## Choosing among crystals that contain vanadium by their maximum zone-centre phonon frequencies without LO shift

The task is to find, among 11 crystals that contain vanadium, one whose maximum zone-centre phonon frequency without LO shift is 461 cm⁻¹ to within 20 cm⁻¹. Each candidate is calculated separately with PET-OMAD-S in UPET 0.3.1.

We begin from earlier calculations, which give the following mean nearest-neighbour distance for the candidates.

| candidate | structure | mean nearest-neighbour distance (Å) |
|---|---|---|
| VWC | I-4m2 | 2.004 |
| V3Pb | Pm-3n | 2.553 |
| ZrVSi2 | Pmmm | 2.642 |
| TaVS5 | I4mm | 2.213 |
| ZrV2 | cubic Laves | 2.712 |
| V2W | cubic Laves | 2.584 |
| Ta3VO10 | Amm2 | 1.822 |
| TiTa2VC4 | P2/m | 2.148 |
| Hf2Ti3VN6 | Cm | 2.083 |
| Ba2ScVN4 | P4mm | 2.135 |
| Li2NbVO6 | R3 | 1.841 |

In crystals that contain vanadium, as earlier results show, the maximum zone-centre phonon frequency without LO shift is mostly lower where the mean nearest-neighbour distance is larger. This points to which candidate to take. The search starts with TiTa2VC4, which gives 728 cm⁻¹. The value exceeds the target, which points to a crystal with a larger mean nearest-neighbour distance. V2W has 2.584 Å, and its calculation gives 457 cm⁻¹. Its value matches the target of 461 cm⁻¹ within the tolerance, and the search stops after two runs.